**Finding the uniaxial strain along z that gives BN (zinc blende) a chosen energy above the undeformed crystal**

We want the uniaxial strain along z at which BN (zinc blende) has an energy above the undeformed crystal of 8.9 meV/atom, give or take 0.6 meV/atom, and find it with r2SCAN in the unnamed plane-wave code. The set of possible runs is fixed: +0.5, +1, +1.5, +2, +2.5 and +3 %.

At +1.5 %, the first value obtained is 3.4 meV/atom. The value so far is too low. Since the energy rises as the crystal is deformed further, the next run moves to +2 %, which gives 6.0 meV/atom.

The result moved towards the target without reaching it, so +2.5 %, further along, is next. It yields 9.3 meV/atom. This meets the target of 8.9 meV/atom within the tolerance, so no further runs are needed.